Searching over the biaxial strain in the (001) plane for a chosen density of Bi3SbTe6 (R3m)

Using PET-OMat-S+D3(BJ) in UPET, I searched for the biaxial strain in the (001) plane at which Bi3SbTe6 (R3m) has a density of 7.59 g/cm³, within 0.01 g/cm³. The available runs are at -1, -0.5, 0, +0.5 and +1 %, and computing at any other setting was not possible.

At -0.5 %, the first calculation comes out at 7.56 g/cm³. The value so far is too low. Since stretching a crystal usually lowers its density, the next setting to try is -1 %, which gave 7.59 g/cm³. That matches 7.59 g/cm³ within tolerance, so the search is done.